### Picking a crystal with a given effective electron mass from crystals of two elements

This search goes through 11 crystals of two elements to find one with an effective electron mass of 0.404 mₑ, within 0.020 mₑ. The effective electron mass is calculated for one candidate at a time, using r2SCAN in GPAW 26.7.0.

For each candidate, the minimum direct gap is already known from earlier calculations:

| candidate | structure | minimum direct gap (eV) |
|---|---|---|
| Mg2Si | antifluorite | 2.48 |
| YF3 | ReO3 type | 8.41 |
| CaSe | rock salt | 3.48 |
| CdP2 | I4_122 | 1.78 |
| Ga2Se3 | Cc | 1.62 |
| Rb3Sb | P6_3/mmc | 0.57 |
| CdSe | wurtzite | 1.09 |
| PbSe | rock salt | 0.62 |
| CsN3 | P4/mmm | 4.35 |
| TlF | rock salt | 2.29 |
| Ge2O3 | P2_1/c | 2.23 |

Earlier results for crystals of two elements show that those with a larger minimum direct gap mostly have a larger effective electron mass. We use that to pick the next candidate. The first candidate is CdP2, and its effective electron mass comes out as 0.314 mₑ. To bring the value up, we choose a crystal with a larger minimum direct gap, namely Mg2Si (2.48 eV). The result is 0.248 mₑ. The result for Mg2Si moved away from the target, against the rule of thumb, so the minimum direct gap is not all that counts here. We carry on with the search. Since that falls short, we go for a larger minimum direct gap. CaSe, with a minimum direct gap of 3.48 eV, gives 0.402 mₑ. So this crystal matches within the tolerance, and the search stops here.